We are looking for a crystal among 15 crystals that contain cobalt whose density of states near the Fermi level is 1.239 states/eV per atom, to within 0.040 states/eV per atom. Each candidate is calculated with TPSS in VASP 6.6.1, one after the other. Before these calculations, the structures had already been relaxed with PBE. The candidates and their known mean atomic mass are listed in the table.

```
candidate    structure  mean atomic mass (u)
CoNi2Si6         P-3m1                    38
CoNiPd2             Cm                    83
TaAl4Co           R-3m                    58
CoAuSi2         Pmn2_1                    78
Al4CoMo           R-3m                    44
Fe2Co2NiPt      P4/mmm                    81
Co2NiPt3         P-3m1                   127
FeCo              C2/m                    57
Co6WMo           P-6m2                    79
AlCo6Mo         P4/mmm                    60
CoNiRuSi6         I4mm                    43
CoNi3Si2Ge2         Pm                    55
Al3Co2Ni         P-3m1                    43
CoNi2Sn6         P-3m1                    99
In3CoAg2Sn2         Pm                   107
```

Within crystals that contain cobalt, earlier results link a higher mean atomic mass to a higher density of states near the Fermi level in most cases. This relation shapes the choice of candidates.

We started with CoNiPd2, which gives 1.188 states/eV per atom. Since the value is too low, we picked CoNi2Sn6, which has a higher mean atomic mass of 99 u. The result is 0.448 states/eV per atom. Against the rule of thumb, CoNi2Sn6 takes us further from the target. Clearly the mean atomic mass is not the only factor. Since the value is too low, we picked Co2NiPt3, which has a higher mean atomic mass of 127 u. The result is 1.264 states/eV per atom. That matches the target of 1.239 states/eV per atom within the tolerance, and the search ends after three runs.